We seek the pressure at which GaIn3Se3S (P3m1) has a minimum direct gap of 1.104 eV. A deviation of 0.008 eV is accepted. The minimum direct gap is calculated with r2SCAN+D3(BJ), using VASP. The choice of setting is limited. A run can be made at 0, 1, 2 and 4 GPa only.

A first calculation at 0 GPa yields 0.957 eV. The value from the first run is too low. That run used the outermost setting, so nothing lies further in that direction. We therefore turn to 2 GPa, and obtain 0.994 eV. The direction was correct, yet the target was not reached. We continue to 4 GPa. The result is 1.107 eV. That value falls within the tolerance, and the search stops here.